Locating the biaxial strain in the (001) plane that yields a desired in-plane stress for SiO2 (Pna2_1)

Using UPET with PET-MAD-S 1.6, we search for the biaxial strain in the (001) plane that brings the in-plane stress of SiO2 (Pna2_1) to 0.7 GPa within 0.2 GPa. The accessible settings are restricted to -3, -1.5, +1.5 and +3 %.

We start at -1.5 % and obtain -0.9 GPa. +3 % is chosen next because the value is too low and more stretching needs more tensile stress. This run gives 1.4 GPa.

A straight line through the last two runs reaches the target at about +1.6 %. The nearest available setting, +1.5 %, gives 0.7 GPa. The search is complete after three runs, since this value matches the target within the tolerance.

The runs, in the order carried out, are collected in the following table.

```
strain (%)  in-plane stress (GPa)
-1.5                         -0.9
3                             1.4
1.5                           0.7
```